Searching crystals that contain aluminium for a wanted minimum direct gap

Task: which of 8 crystals that contain aluminium has a minimum direct gap of 1.230 eV, within 0.100 eV? We calculate the minimum direct gap with PBE in GPAW, one candidate at a time. Structure relaxation was a separate step. It used another method, PBEsol.

We already know the mean atomic mass of all candidates. The table gives it.

```
candidate,mean atomic mass (u)
AlTlF4 (C2/c),51
Al2Ga2Bi2S9 (Pbam),60
AlGa7P8 (P3m1),48
Al8Sb4AsP3 (R3m),54
LaYAl2O6 (Fm-3m),38
BaTiAl2O6 (R32),34
AlHO2 (Pmn2_1),15
Al2InAsP2 (P3m1),51
```

Earlier results for crystals that contain aluminium show a pattern. Those with a higher mean atomic mass mostly have a smaller minimum direct gap. This guides our choice. For BaTiAl2O6, the first candidate, the minimum direct gap is 1.673 eV. This is too high. So we pick a crystal with a higher mean atomic mass: LaYAl2O6, with 38 u. It gives 3.152 eV. For LaYAl2O6, the value went the wrong way. The rule of thumb does not hold here. The mean atomic mass is not the only factor. The search goes on. With the result too high, the next choice is AlTlF4, which has a higher mean atomic mass (51 u). The calculation gives 4.442 eV. Against the rule of thumb, AlTlF4 moves us away from the target. The mean atomic mass is clearly not all that counts. The search continues. To bring the value down, Al2Ga2Bi2S9 is next, as its mean atomic mass is higher (60 u). The result is 1.279 eV. For Al2Ga2Bi2S9 we get 1.279 eV. This is close enough to 1.230 eV, so we stop here.